## Screening crystals of space group P-3m1 for a target minimum direct gap

One of 9 crystals of space group P-3m1 is wanted with a minimum direct gap of 1.03 eV, within 0.10 eV. Candidates are calculated one at a time with MS2, using VASP 6.6.1. All values refer to crystal structures that were relaxed beforehand with r2SCAN.

The table below lists the mean atomic mass of each candidate, which is already known.

```json
[
  {"candidate": "SiGe", "mean atomic mass (u)": 50},
  {"candidate": "Y2O3", "mean atomic mass (u)": 45},
  {"candidate": "SrCd2As2", "mean atomic mass (u)": 92},
  {"candidate": "Pb3TeSe2", "mean atomic mass (u)": 151},
  {"candidate": "KAlMo2O8", "mean atomic mass (u)": 32},
  {"candidate": "Pb3Te2Se", "mean atomic mass (u)": 159},
  {"candidate": "La2SO2", "mean atomic mass (u)": 68},
  {"candidate": "Ge3Te2Se", "mean atomic mass (u)": 92},
  {"candidate": "SrCd2P2", "mean atomic mass (u)": 75}
]
```

For crystals of space group P-3m1, previous calculations show that those with a higher mean atomic mass usually have a smaller minimum direct gap, and the search makes use of this trend.

The calculation begins with Pb3TeSe2 and returns 0.60 eV. Being too low, the result points towards a lower mean atomic mass, so SrCd2As2 is tried next. Its mean atomic mass is 92 u, and it yields 0.42 eV. The result for SrCd2As2 moved away from the target, against the rule of thumb, so the mean atomic mass is evidently not all that counts. The search goes on. Since the value is below the target, the search moves to a crystal with a lower mean atomic mass, namely SrCd2P2 (75 u), which gives 1.10 eV. That is within the tolerance, so this crystal is the one the search was looking for, found after three runs.